The goal is a volume per atom of 21.077 Å³ for Si (I4/mmm), with a tolerance of 0.800 Å³. We vary the share of Si replaced by C and calculate each case with LDA in VASP. Not every setting can be computed. The runs are limited to 0, 25, 50, 75 and 100 %.

The search begins at 75 %, and this run gives 8.240 Å³. This falls short of the target. A single run cannot tell us which way to move, so we add a run at 25 %. It gives 15.075 Å³. We moved in the right direction, but not far enough. So we continue to 0 %, which gives 20.931 Å³. This is within the tolerance of the target, so the search ends after three runs.